# Selecting among crystals of space group P-3m1 by transverse speed of sound

The search looks among 16 crystals of space group P-3m1 for one with a transverse speed of sound of 6.34 km/s, within 0.20 km/s. Candidates are calculated one by one with MACE-MPA-0 in MACE 0.3.16. Known values of the mean atomic mass for all candidates are given below.

| candidate | mean atomic mass (u) |
|---|---|
| AlGaAg2O4 | 47.1 |
| Nb3CS2 | 59.1 |
| ScGaCu2O4 | 38.2 |
| TaNb2CN2 | 67.8 |
| MnAlIn2O6 | 40.8 |
| CrPtSb2 | 122.6 |
| CrMoC2 | 43.0 |
| Ti3C2N | 30.3 |
| Ba3Zr2PbO9 | 63.0 |
| YGa2InO6 | 43.9 |
| Zr2SiN3 | 42.1 |
| Ti3CN2 | 30.6 |
| LiNiSn2 | 75.8 |
| SrCaO2 | 39.9 |
| ScGa3O6 | 35.0 |
| CsNaI2 | 102.4 |

Earlier data on crystals of space group P-3m1 show that the transverse speed of sound is mostly lower where the mean atomic mass is higher. This holds for crystals of space group P-3m1 and directs the search.

The first candidate is YGa2InO6, with a transverse speed of sound of 3.43 km/s. The result falls short of the target. Ti3C2N, whose mean atomic mass is lower at 30.3 u, follows and gives 6.31 km/s. This is the crystal that was looked for, and the search ends.